On the pressure at which WSnSe4 (Pmn2_1) attains a set lattice parameter a

Target: a lattice parameter a of 3.5045 Å for WSnSe4 (Pmn2_1), within 0.0040 Å, reached by adjusting the pressure. Each run is a rev-vdW-DF2 calculation in VASP. Only the settings 0, 1, 2 and 4 GPa can be used for runs.

The search begins at 0 GPa, which gives 3.5859 Å. The value so far is too high. Since pressure usually shortens the lattice parameters, 1 GPa was run next. It gave 3.5646 Å.

The last two runs, joined by a straight line, point to about 3.8 GPa. At 4 GPa, the nearest available, 3.5061 Å is obtained. With this, the target of 3.5045 Å is matched within the tolerance. The search ends here.